The pressure is varied until the volume per atom of Sn2Se3S (P-3m1) equals 24.28 Å³ to within 0.05 Å³. Each run is a calculation with PBE+D3(BJ) in GPAW. The set of admissible settings is restricted to 0, 0.5, 1 and 1.5 GPa.

The first run, at 0 GPa, gives 24.67 Å³. At this stage the result is too high. It is known that pressure lowers the volume per atom. The search therefore moves to 0.5 GPa, where the calculated value is 24.27 Å³. As this lies within the tolerance, the search terminates here.